Point defects in crystals that contain sulfur: screening by change in volume per atom

Target: a change in volume per atom of 1.229 % ± 0.100 %, sought among 13 point defects in crystals that contain sulfur. Each candidate is a separate r2SCAN+D3(BJ)-ATM calculation in the unnamed code. The candidates and their distances to the site's neighbours, as obtained in earlier calculations, are as follows:

```json
[
  {"candidate": "PdSeS", "crystal structure": "Pca2_1", "defect": "P-doped, cell of 24 atoms", "mean distance to neighbours (Å)": 2.3199},
  {"candidate": "Cu2ZnSnS4", "crystal structure": "I-4", "defect": "Ca-doped, cell of 32 atoms", "mean distance to neighbours (Å)": 2.6355},
  {"candidate": "ZnCu2GeS4", "crystal structure": "Pmn2_1", "defect": "Si-doped, cell of 32 atoms", "mean distance to neighbours (Å)": 2.1489},
  {"candidate": "NbS2", "crystal structure": "CdI2 type", "defect": "Se-doped, cell of 27 atoms", "mean distance to neighbours (Å)": 2.6019},
  {"candidate": "ZrSeS", "crystal structure": "P3m1", "defect": "I-doped, cell of 27 atoms", "mean distance to neighbours (Å)": 2.9956},
  {"candidate": "CuSbS2", "crystal structure": "Pnma", "defect": "6.25% I", "mean distance to neighbours (Å)": 2.6129},
  {"candidate": "SnSeS", "crystal structure": "P-3m1", "defect": "Cl-doped, −0.8% biaxial strain in the (0001) plane, cell of 24 atoms", "mean distance to neighbours (Å)": 2.7565},
  {"candidate": "Ga2TeS2", "crystal structure": "I4_1md", "defect": "Cl-doped, cell of 30 atoms", "mean distance to neighbours (Å)": 2.8258},
  {"candidate": "CdAg2SnSeS3", "crystal structure": "Cm", "defect": "Zn-doped, cell of 32 atoms", "mean distance to neighbours (Å)": 2.3824},
  {"candidate": "WMoS4", "crystal structure": "P-6m2", "defect": "25% V", "mean distance to neighbours (Å)": 2.3477},
  {"candidate": "Zn5Cd2Se2S5", "crystal structure": "R3m", "defect": "Sb-doped, cell of 42 atoms", "mean distance to neighbours (Å)": 2.6667},
  {"candidate": "InSbS", "crystal structure": "C2/m", "defect": "Te-doped, cell of 36 atoms", "mean distance to neighbours (Å)": 2.8585},
  {"candidate": "Hf3Te2S4", "crystal structure": "P3m1", "defect": "Ta-doped, cell of 36 atoms", "mean distance to neighbours (Å)": 2.5116}
]
```

Earlier results for point defects in crystals that contain sulfur show that those with a larger distance to the site's neighbours mostly have a larger change in volume per atom, and this guided the choice of candidates. The first candidate is WMoS4 with 25% V, with a change in volume per atom of -1.281 %. The value is below the target, so Ca-doped Cu2ZnSnS4 is chosen for its larger distance to the site's neighbours of 2.6355 Å. Its result is 1.308 %. The result lies within the tolerance, which makes this the crystal being looked for.